This entry documents a search among 9 crystals that contain tin for a volume per atom of 26.6 Å³ (tolerance 0.6 Å³), evaluating candidates individually with PET-OMat-S in UPET 0.3.1. The following table gives the known mean atomic mass for all candidates.

<table>
<tr><th>candidate</th><th>mean atomic mass (u)</th></tr>
<tr><td>Hf3SnC4 (P-43m)</td><td>88</td></tr>
<tr><td>SnP (I4mm)</td><td>75</td></tr>
<tr><td>HfSnO4 (Cmmm)</td><td>60</td></tr>
<tr><td>GeSnTe2 (Pm)</td><td>112</td></tr>
<tr><td>Si2SnC (Fmm2)</td><td>47</td></tr>
<tr><td>SnC (R-3m)</td><td>65</td></tr>
<tr><td>GeSnC12 (R3m)</td><td>24</td></tr>
<tr><td>GeSn3O8 (P-4m2)</td><td>46</td></tr>
<tr><td>MgSn2Se2S (P-3m1)</td><td>75</td></tr>
</table>

The search draws on a tendency seen in earlier results for crystals that contain tin, where those with a higher mean atomic mass mostly also have a larger volume per atom.

For HfSnO4, the first crystal calculated, the volume per atom is 12.7 Å³.

Too low, so the search moves to a higher mean atomic mass. Hf3SnC4, with 88 u, gives 16.2 Å³.

Since the result is below target, GeSnTe2 is chosen for its higher mean atomic mass of 112 u. It gives 31.3 Å³.

The search closes here without a result. According to the results collected and the rule used to guide the search, a crystal meeting the aim would have a mean atomic mass from 88 u to 112 u, and no untried candidate lies in this range. The closest approach, 31.3 Å³, belongs to GeSnTe2.